### Finding a crystal with a given effective electron mass among crystals that contain aluminium

vdW-DF-cx calculations in SIESTA are run on 10 crystals that contain aluminium, one at a time, until one shows an effective electron mass of 0.328 mₑ within 0.020 mₑ. Before these calculations, the structures were relaxed with PBEsol.

Known minimum direct gaps from earlier calculations, one per candidate:

```
candidate           minimum direct gap (eV)
AlGa2In3P6 (P31m)                     1.077
LaAlSi2O7 (C2)                        4.703
Al3GaS6 (R-3)                         1.344
Al2Ga2SbAs3 (Pm)                      0.724
Al2AsP (R3m)                          2.229
AlGa2In3N6 (P31m)                     0.661
Al2SiSnO6 (R3)                        2.360
Al2AsP (Pmn2_1)                       1.634
AlIn4As3P2 (I-4m2)                    0.502
Sc4AlInN6 (Cm)                        1.382
```

In earlier results on crystals that contain aluminium, the effective electron mass was mostly larger for those with a larger minimum direct gap. This trend guides the choice.

Al3GaS6 is calculated first and gives 0.243 mₑ. To raise the value, the next choice has a larger minimum direct gap: Al2AsP (Pmn2_1), with 1.634 eV, giving 0.323 mₑ. This crystal is the match, and the search concludes.